Screening crystals that contain phosphorus for a given band gap

Among 11 crystals that contain phosphorus, which reaches a band gap of 1.37 eV to within 0.06 eV? Calculations with SIESTA at the optB88-vdW level, one crystal at a time, decide it. All crystal structures had been relaxed with PBEsol before these calculations.

The known mean atomic mass of each candidate:

| candidate | mean atomic mass (u) |
|---|---|
| GaIn2P3 (P3m1) | 65 |
| K2PNO6 (Pm) | 22 |
| Al3GaIn2P6 (P-4m2) | 47 |
| Sr6GaP5 (P6_3/mcm) | 63 |
| GaInSbP (Cm) | 84 |
| GaP (wurtzite) | 50 |
| NbP2 (C2/m) | 52 |
| Ta2AsP (Imm2) | 117 |
| Al3Ga2InP6 (Cm) | 43 |
| Ga3In3SbAs2P3 (Cm) | 77 |
| CdGeP2 (R3m) | 62 |

Earlier results for crystals that contain phosphorus show that those with a higher mean atomic mass mostly have a smaller band gap, which guides the choice.

The search begins with GaIn2P3, at 0.61 eV. Below the target, hence Al3GaIn2P6 next, whose mean atomic mass of 47 u is lower. Result: 1.62 eV. Too high. Next is NbP2, with the higher mean atomic mass of 52 u, giving 0.00 eV. Since the value is too low, we pick GaP with its lower mean atomic mass (50 u) and obtain 1.40 eV. That is within tolerance. This crystal is the one looked for, and the search ends.